## Setting the density of Ba2Ti2N3F3 (Cm) by biaxial strain in the (010) plane

Target: a density of 5.087 g/cm³ ± 0.010 g/cm³ for Ba2Ti2N3F3 (Cm). Setting varied: biaxial strain in the (010) plane. Method: PBE in Quantum ESPRESSO. Runs are available only at 0, +0.8, +1.6 and +2.4 %.

Run 1 at 0 %: 5.154 g/cm³.

Because stretching a crystal usually lowers its density, a value that is too high calls for a move toward +1.6 %. That run gives 5.024 g/cm³.

From the last two runs, a straight line places the target at roughly +0.82 %, so the nearest available setting, +0.8 %, is run next and gives 5.090 g/cm³.

The search is complete after three runs, since this value is within the tolerance.